The task is to pick from 13 crystals that contain antimony the one whose volume per atom comes within 0.200 Å³ of 14.904 Å³. Calculations with PET-OMAD-S in UPET are run for one candidate at a time.

Before any calculation, the mean atomic mass of all candidates is known. It is listed below.

```
candidate,structure,mean atomic mass (u)
Ga7SbAs6,R3m,76
B3SbAs2,Imm2,51
Al3GaSb4,Pmm2,80
CuSbS2,Amm2,62
Ag4SiGeSb4,Amm2,102
Au2SiSbP,Amm2,115
AlBSbAs,Pmm2,59
LiZnSb,P6_3mc,65
LaCuSb2,P4/nmm,111
AlGaSbN,Pmm2,58
Ga6Sb2As3P,Cm,76
Hf3W3Sb2,R32,166
InB3Sb4,R3m,79
```

To guide the choice, we use what earlier results for crystals that contain antimony show, namely that a higher mean atomic mass usually comes with a larger volume per atom.

First we calculate Ga7SbAs6 and obtain a volume per atom of 23.499 Å³.

This is too high, so we turn to a crystal with a lower mean atomic mass: B3SbAs2, whose mean atomic mass is 51 u. It gives 14.916 Å³.

With this result the search ends, since the crystal matches the target of 14.904 Å³.